AlAs (zinc blende): adjusting biaxial strain in the (001) plane to reach a chosen minimum direct gap

Goal: find the biaxial strain in the (001) plane at which the minimum direct gap of AlAs (zinc blende) reaches 1.87 eV, within 0.01 eV. We run WC calculations in PySCF 2.15.1. We take structures that were relaxed beforehand with PBE, not with the method of these calculations. We can run the calculations only at -3, -2, -1 and 0 %.

At 0 % the calculation returns 1.75 eV.
The first run sits at an end of the available settings and comes out too low. That leaves settings on one side only. Next is -1 %, which gives 1.80 eV.
A straight line through the last two runs reaches the target at about -2.4 %. The nearest available setting is -2 %, and it gives 1.84 eV.
We fit a straight line to the last two runs, which hits the target near -2.8 %. The run at -3 %, closest to that, gives 1.87 eV.
This meets the target of 1.87 eV, so no further runs are needed.